**Adjusting the strain along [110] under uniaxial stress to bring Ta3W3N4 (P4mm) to a target uniaxial stress**

Aim: find the strain along [110] under uniaxial stress at which Ta3W3N4 (P4mm) has a uniaxial stress of 2.856 GPa (tolerance 0.700 GPa). Method: PBEsol, run in SIESTA 5.4.2. The available settings are -1, -0.5, +0.5 and +1 %. No runs are possible between or beyond them.

The first calculation, at -0.5 %, comes out at -3.451 GPa. As the value is too low and more stretching needs more tensile stress, the search moves to +1 %. This gives 6.199 GPa. Drawing a straight line through the last two points puts the target near +0.48 %. The closest setting on offer is +0.5 %. Result: 3.195 GPa. Inside the tolerance, so search finished. Total: three runs.

All runs described above are listed below in the order in which they were made.

| strain (%) | uniaxial stress (GPa) |
|---|---|
| -0.5 | -3.451 |
| 1 | 6.199 |
| 0.5 | 3.195 |